**Matching a wanted basal-plane lattice thermal conductivity at 300 K within a set of crystals of space group P3m1**

We search 10 crystals of space group P3m1 for a basal-plane lattice thermal conductivity at 300 K of 35.6 W/(m K), within 1.0 W/(m K), running PET-OMat-S in UPET 0.3.1 for one candidate at a time. From earlier calculations, the transverse speed of sound of each candidate is already known:

| candidate | transverse speed of sound (km/s) |
|---|---|
| Al3GaIn2N6 | 4.125 |
| SrMg2AsP | 3.356 |
| MgCdSeS | 2.068 |
| Al3GaIn2P6 | 3.392 |
| Al3GaIn2As6 | 2.690 |
| Al3GaIn2Sb6 | 2.209 |
| Ga2InAsP2 | 2.859 |
| GaInP2 | 2.936 |
| Zn5HgSe2S4 | 2.337 |
| Zn3Te2S | 2.171 |

For crystals of space group P3m1, earlier results show that the basal-plane lattice thermal conductivity at 300 K is mostly higher where the transverse speed of sound is higher. We let this guide the search. Candidate one: Al3GaIn2As6. Result: 18.8 W/(m K). That's too low, so next is a crystal with a higher transverse speed of sound: SrMg2AsP, at 3.356 km/s. It gives 5.4 W/(m K). The result for SrMg2AsP moved away from the target, against the rule of thumb, so the transverse speed of sound is not all that counts. The search goes on. Because the result is too low, Al3GaIn2N6 is calculated next. Its transverse speed of sound of 4.125 km/s is higher, and it yields 75.5 W/(m K). That result is too high, so a crystal with a lower transverse speed of sound comes next: Al3GaIn2P6, whose transverse speed of sound is 3.392 km/s. It gives 35.3 W/(m K). This is the crystal we were looking for, so the search ends here.